Minimum direct gap among crystals that contain antimony

Search across 9 crystals that contain antimony. Target minimum direct gap: 3.1 eV ± 0.1 eV. Each candidate is run with PBE in VASP. These calculations start from structures relaxed with PBEsol.

Available beforehand: mean atomic mass for every candidate.

```
candidate            mean atomic mass (u)
TaAl2SbO8 (Cm)                      40.39
Al2Ga3Sb3As2 (Imm2)                 77.83
Sr2NbSbO6 (Amm2)                    48.59
SbPO4 (P2_1/m)                      36.12
NbSn2SbO6 (Amm2)                    54.81
TaBi2SbO8 (Cm)                      70.72
InNi2SbO6 (R3)                      45.00
AlGa3Sb4 (R3m)                      90.40
AlIn2Sb3 (P3m1)                    103.65
```

The choice follows a trend seen before in crystals that contain antimony. A higher mean atomic mass there mostly means a smaller minimum direct gap.

Starting with NbSn2SbO6, the minimum direct gap comes out as 1.3 eV.

This lies below the target. A crystal with a lower mean atomic mass is tried next: SbPO4, at 36.12 u. The result is 3.8 eV.

The last two points, joined by a straight line, reach the target at mean atomic mass ≈ 41.35 u. Next TaAl2SbO8 (40.39 u): 3.1 eV.

That matches the target of 3.1 eV, so this crystal is the answer. Search closed after three runs.